**Matching a wanted minimum direct gap among crystals of three elements**

The search covers 13 crystals of three elements, looking for one with a minimum direct gap of 2.025 eV, within 0.100 eV. Each candidate is calculated separately with PBE in CP2K.

For each candidate, the table below gives its mean atomic mass, which is known beforehand.

```
candidate	mean atomic mass (u)
Sr2HfO4 (I4/mmm)	59.68
La2Zr2O7 (Fd-3m)	52.02
ZrTiO4 (Pmmn)	33.85
Cu2PbO2 (I4_1/amd)	73.26
Cd4Se3S (Pm)	89.83
YGa3N4 (P3m1)	44.26
Al3SbAs2 (I-4m2)	58.76
InAlN2 (I4_1/amd)	42.45
KCaF3 (cubic perovskite)	27.23
GaInN2 (Pmn2_1)	53.14
Na2PtI6 (Fm-3m)	111.38
AlGa2P3 (C222)	43.23
Zr2HfO6 (I4/mmm)	50.77
```

The search is guided by earlier results for crystals of three elements, in which a higher mean atomic mass usually came with a smaller minimum direct gap.

The first candidate is YGa3N4, with a minimum direct gap of 1.387 eV.

The value falls short, which calls for a lower mean atomic mass. Next comes ZrTiO4, with 33.85 u, and it yields 2.284 eV.

A straight-line estimate from the last two runs calls for a mean atomic mass of around 36.86 u. Next comes InAlN2, the nearest remaining candidate at 42.45 u, which gives 1.875 eV.

The search ends without a match. Going by the results so far and the rule that steered the search, the crystal sought should have a mean atomic mass between 33.85 u and 42.45 u, yet none of the untried candidates falls in that range. The closest result came from InAlN2, at 1.875 eV.